## Target volume per atom of AlN (wurtzite) and the strain along [1-100] under uniaxial stress that yields it

Using VASP with PBEsol, we locate the strain along [1-100] under uniaxial stress at which AlN (wurtzite) reaches a volume per atom of 10.383 Å³ to within 0.020 Å³. The available settings are limited to -3, -1.5, 0, +1.5 and +3 %.

Our starting point is 0 %, with a result of 10.460 Å³.

The current value is too high. Since stretching a crystal usually gives it more volume, the next run uses -1.5 % and gives 10.384 Å³.

This satisfies the tolerance, and the search concludes.